We searched among 13 crystals that contain germanium for one with a density of 4.0 g/cm³, within 0.2 g/cm³, calculating the density with SevenNet-l3i5 in SevenNet 0.13.0 for one candidate at a time. The known values of the mean atomic mass for the candidates are collected in the following table.

```
candidate     structure  mean atomic mass (u)
Co4SiGe          Pmc2_1                  56.1
Mg2GeSnO6            R3                  33.6
MnCoNiGe          F-43m                  61.3
SrGa2Ge2O8          P-3                  38.5
Si5GeSn2           P3m1                  56.3
Os4Si3Ge             R3                 114.7
GeSn2C             P3m1                  80.5
ZrSi5Ge6             Cm                  55.6
GeSnC14           P-4m2                  22.5
Si2Ge2SnC          P3m1                  55.4
In2Ge2Te4S           Cm                 101.9
GePb        zinc blende                 139.9
Si3Ge3N8             C2                  29.6
```

The choice of candidates was guided by earlier results for crystals that contain germanium, in which a higher mean atomic mass mostly goes together with a higher density.

1. The initial calculation, for Si2Ge2SnC, gives 4.7 g/cm³.
2. As the value lies above the target, the search continued with SrGa2Ge2O8, which has a lower mean atomic mass of 38.5 u and gives 4.1 g/cm³.

Its value matches the target of 4.0 g/cm³ within the tolerance, so this is the crystal that was sought.